For GaPSe4 (I-4), the question is which biaxial strain in the (001) plane gives a band gap of 2.583 eV, to within 0.008 eV. It is answered with GLLB-SC calculations in GPAW. All structures were relaxed with PBE before these calculations. Only the following settings can be calculated: -3.6, -2.4, -1.2 and 0 %.

First run: 2.684 eV at -1.2 %.
The value is too high. With only one run the direction is unknown, so a second run follows at -2.4 %, giving 2.634 eV.
Drawing a straight line through the last two results gives about -3.6 %, so the next run is at -3.6 %, the nearest setting. It gives 2.588 eV.
That meets the target of 2.583 eV within the tolerance, and the search stops after three runs.